For InSb (rock salt) we seek the share of In replaced by Al that brings its mean nearest-neighbour distance to 2.9828 Å, allowing a tolerance of 0.0080 Å. The calculations are run with PBEsol in VASP 6.6.1. It should be borne in mind that the computations are limited to 0, 25, 50, 75 and 100 %.

Starting at 100 %, the result is 2.8500 Å. With the first run made at a limit of the range and its value too low, settings on only one side are left for consideration. 50 % is selected next. The result is 2.9320 Å.

A straight line through the last two runs reaches the target at about 19 %. The nearest available setting is 25 %, which gives 2.9807 Å. This lies within the tolerance, so we are finished after three runs.